Among 8 crystals that contain gallium, which one has a formation energy equal to −0.36 eV/atom, to within 0.05 eV/atom? We answer this by calculating the formation energy of candidates in turn, using r2SCAN+D4 in the unnamed plane-wave code. We begin with the volume per atom of each candidate, known from previous calculations and set out below.

| candidate | structure | volume per atom (Å³) |
|---|---|---|
| Ga3AlN4 | C2/m | 9.01 |
| AlGa3O6 | Cm | 10.08 |
| Al5Ga3As4N4 | Cm | 16.46 |
| LiGaSe2 | I-42d | 22.99 |
| Ga2Au2Se3S | P3m1 | 24.22 |
| Al5Ga3Sb4As4 | Cm | 26.25 |
| GaInCu2O4 | P-6m2 | 12.15 |
| AlGaTe5 | I-4 | 31.91 |

For crystals that contain gallium, earlier results indicate that the formation energy is mostly higher where the volume per atom is larger. We let this steer the search.

We begin with LiGaSe2, and its formation energy is found to be −1.05 eV/atom. The result is below the target. The next candidate should have a larger volume per atom, and AlGaTe5, at 31.91 Å³, gives −0.34 eV/atom. This is the crystal that meets the target of −0.36 eV/atom, and we stop after two runs.